This search sought the pressure giving Si3GeC4 (Pmm2) a lattice parameter a of 2.589 Å, within 0.001 Å. All runs used r2SCAN+rVV10 with VASP. Runs were possible only at 0, 1, 2 and 4 GPa.

A first calculation at 0 GPa returned 2.602 Å. The last value came out too high. As pressure usually shortens the lattice parameters, the appropriate side was clear, and 1 GPa produced 2.594 Å.

A straight line through the two latest runs gave about 1.6 GPa for the target, so the next run was at 2 GPa, the closest available. It gave 2.589 Å. That met the target of 2.589 Å within the tolerance, which closed the search.

Below is the full sequence of runs, given in the order they were performed.

\begin{tabular}{lr}
\hline
pressure (GPa) & a (Å) \\
\hline
0 & 2.602 \\
1 & 2.594 \\
2 & 2.589 \\
\hline
\end{tabular}